**Finding the share of In replaced by Al that gives InAs (zinc blende) a chosen density**

The question is which share of In replaced by Al brings the density of InAs (zinc blende) to 4.04 g/cm³, within 0.10 g/cm³. Calculations with PBEsol in GPAW answer it. Runs are possible only at 0, 25, 50, 75 and 100 %.

First setting: 75 %. Result: 4.27 g/cm³. That is too high. The direction is not yet clear, so a second run follows at 50 %. It gives 4.78 g/cm³. The last step went the wrong way. The next run is at 100 %, on the other side. It gives 3.68 g/cm³. Settings 75 % and 100 % are neighbours. Their results enclose 4.04 g/cm³. Neither is within the tolerance. The nearest result belongs to 75 %: 4.27 g/cm³. A linear estimate gives about 85 %.